# Controlling the maximum zone-centre phonon frequency without LO shift of CsH (CsCl type) with the biaxial strain in the (111) plane

To find the biaxial strain in the (111) plane at which CsH (CsCl type) has a maximum zone-centre phonon frequency without LO shift of 381 cm⁻¹ (within 2 cm⁻¹), I ran PBEsol calculations in VASP. Calculations can only be done at 0, +1, +2 and +3 %.

I started at +3 %, which gives 411 cm⁻¹. The first result, taken at the outermost setting, exceeded the target. The search can only move one way from there, so +2 % followed, giving 397 cm⁻¹. A linear estimate from the last two points puts the target near +0.9 %. The closest setting that can be run is +1 %, and it gives 382 cm⁻¹. That result is within the tolerance of the target, which ends the search.